Here the biaxial strain in the (001) plane is varied until the minimum direct gap of Sr2HfTiO6 (Amm2) comes to 3.233 eV, allowing 0.010 eV either way. Each run is an r2SCAN calculation in VASP. Runs can be set up at -1.5, 0, +1.5 and +3 %, but not at any setting other than these.

The first calculation is at 0 % and yields 3.339 eV. Since the result is too high and a single run cannot tell the direction, I checked +1.5 % as well. The result there is 3.232 eV. This result is close enough to 3.233 eV, and the search ends after two runs.